This search determines the share of K replaced by Na that brings the density of K3Au3Sb2 (R-3m) to 6.629 g/cm³ (tolerance 0.050 g/cm³). Each run is a PBE calculation in VASP. Runs are available only at 0, 33.3, 66.7 and 100 %.

Run 1 at 33.3 %: 6.395 g/cm³. The value falls short of the target. With a single point the direction is unknown, so the next run is at 100 %, giving 7.281 g/cm³. Since the runs at 33.3 % and 100 % bracket the target, 66.7 % is tried next and gives 6.611 g/cm³. The value falls inside the tolerance, and the search ends here.